There are 11 candidates, all films with (11-20) faces. The goal is an electron affinity of 4.47 eV, with a tolerance of 0.08 eV. Calculations use PBEsol in CP2K 2026.2, one crystal at a time. These calculations start from structures relaxed with PBE. Earlier calculations supply the band gap for each candidate. The table below gives them.

| candidate | crystal structure | film | band gap (eV) |
|---|---|---|---|
| MgZnSe2(11-20) | P3m1 | 6.2 Å | 2.37 |
| LiCuHBr(11-20) | R3m | 3.8 Å | 2.86 |
| ZnGeN2(11-20) | R3m | 8.1 Å | 0.39 |
| In3SbAsN(11-20) | P3m1 | 8.3 Å | 0.31 |
| AlCuTe2(11-20) | R-3m | 4.0 Å | 1.88 |
| CdHgTeS(11-20) | P3m1 | 6.7 Å | 1.31 |
| PbAs2O6(11-20) | P-31m | 10.0 Å | 2.63 |
| AlGa4Sb5(11-20) | R3m | 8.8 Å | 0.56 |
| MgPbSeS(11-20) | R3m | 6.1 Å | 0.69 |
| SrSnSe2(11-20) | R-3m | 8.8 Å | 1.49 |
| MgZn4S5(11-20) | – | 8 Å, S at the surface | 2.54 |

Earlier results cover films with (11-20) faces. In these, the electron affinity is mostly smaller where the band gap is larger. The search uses this as a guide. CdHgTeS(11-20) is calculated first. It gives 4.10 eV. This undershoots. The search turns to MgPbSeS(11-20), whose band gap is smaller at 0.69 eV. The result is 3.83 eV. The rule of thumb fails for MgPbSeS(11-20). The result moved away from the target. The band gap is only a partial guide. Since the target is undershot, the next candidate is In3SbAsN(11-20), whose band gap is smaller at 0.31 eV, and it returns 4.46 eV. This crystal meets the target of 4.47 eV. The search stops.